The question was which of 14 crystals of two elements has a density of 7.00 g/cm³, within 0.50 g/cm³. The density had to be calculated with PBE in ABINIT for one candidate at a time.

The mean atomic mass is already known for every candidate and is listed below:

```
candidate     structure  mean atomic mass (u)
Na2S       antifluorite                 26.01
TaN              I4_1md                 97.48
TiB2             P6/mmm                 23.16
CdF2           fluorite                 50.14
LiAg2             P-3m1                 74.23
TaW5               Cmmm                183.36
TiPt               Pmma                121.47
YbSe          rock salt                126.01
TiN           rock salt                 30.94
MgS           rock salt                 28.18
Ge3Sn              P3m1                 84.15
GeO2              Fd-3m                 34.88
ScP           rock salt                 37.97
TiO2             P6_222                 26.62
```

Earlier results for crystals of two elements show that those with a higher mean atomic mass mostly have a higher density. I used this to guide the choice of candidates. Starting with TiB2, I obtained a density of 4.50 g/cm³. To bring the value up, the next crystal needed a higher mean atomic mass. I took CdF2, with 50.14 u, and the result was 6.07 g/cm³. A linear estimate from the last two results gives a mean atomic mass of about 66.12 u. The closest remaining candidate is LiAg2, with 74.23 u, which gave 7.25 g/cm³. This is the crystal sought. The search took three runs in total.